Among 15 crystals of space group R3, we look for a longitudinal speed of sound of 7.13 km/s, allowing a tolerance of 0.10 km/s. The longitudinal speed of sound is computed with SevenNet-l3i5 in SevenNet, one candidate at a time.

As a starting point, the table below gives the mean nearest-neighbour distance of each candidate, taken from earlier calculations.

```
candidate	mean nearest-neighbour distance (Å)
Mg2GeSnS6	2.471
Mg2GeSnSe6	2.627
Sc2GaInO6	2.043
Mg3Al2S6	2.312
Fe4Co3	2.453
ScTiGa2O6	1.968
ZrTiCo2O6	1.992
Al3GaIn4S12	2.453
Mg2GeSnO6	1.977
ScHfTiCuO6	1.991
TiFe2BiO6	2.010
CrFeCo6Si8	2.312
Al2Cu3S6	2.250
CaSc2TiO6	2.033
Zn2GeSnO6	1.968
```

The choice of the next candidate follows a tendency seen in earlier results for crystals of space group R3, where a larger mean nearest-neighbour distance mostly goes with a lower longitudinal speed of sound.

1. A first calculation for Fe4Co3 yields 6.50 km/s.
2. This is too low, so a crystal with a smaller mean nearest-neighbour distance comes next: Mg3Al2S6, whose mean nearest-neighbour distance is 2.312 Å. It gives 5.55 km/s.
3. With Mg3Al2S6, the value moves away from the target rather than toward it, showing that the mean nearest-neighbour distance is not the only factor. The search goes on. Since the result is too low, the next candidate should have a smaller mean nearest-neighbour distance. We choose ZrTiCo2O6, with 1.992 Å, and obtain 6.40 km/s.
4. With the result below the target, we continue with ScTiGa2O6, whose mean nearest-neighbour distance is smaller at 1.968 Å. It gives 7.04 km/s.

With this result, the crystal sought has been found, after four runs in total.